At which biaxial strain in its plane does MgCdCl4 (single layer) have an electron affinity of 3.546 eV? We accept a deviation of 0.007 eV. The calculations use PBEsol in Quantum ESPRESSO. The available settings are -0.75, 0, +0.75 and +1.5 %. No other values can be used.

First we calculate at 0 %. This gives 3.595 eV.

The result is above the target. To find the direction, we run at +1.5 %. This gives 3.696 eV.

A linear estimate from the last two runs gives about -0.73 %. The nearest setting available is -0.75 %. There we get 3.547 eV.

This lies within the tolerance. The search took three runs.